The aim of this part of the work was to locate the pressure for which the volume per atom of H9C11O (P-1) equals 8.137 Å³ within a tolerance of 0.070 Å³. The calculations were carried out with rVV10 in the unnamed plane-wave code. Since runs are possible only at 0, 1, 2, 3 and 4 GPa, the answer is restricted to these values.

We began at 1 GPa, where the calculation yields 8.455 Å³. It is known that pressure lowers the volume per atom. As the current result was too high, this pointed to 2 GPa as the next setting, and the run there gave 8.099 Å³. This value lies within the tolerance, so the search was complete after two runs.